At which share of V replaced by W does VIr (Cmmm) have a volume per atom of 14.6 Å³? A deviation of up to 0.1 Å³ is accepted. The search uses PBEsol calculations run in VASP. Runs are possible only at the following settings: 0, 25, 50, 75 and 100 %.

The first setting is 0 %. It yields 13.4 Å³. The first run used a setting at one end of the range. Its result was too low. Only settings on one side now remain. The next run uses 25 %. It gives 13.8 Å³.

A straight line through the last two runs reaches the target at about 75 %. The nearest available setting is 75 %. It gives 14.6 Å³. This lies within the tolerance. The search ends after three runs.

The table below lists all runs described above, in the order in which they were made.

| share replaced (%) | volume per atom (Å³) |
|---|---|
| 0 | 13.4 |
| 25 | 13.8 |
| 75 | 14.6 |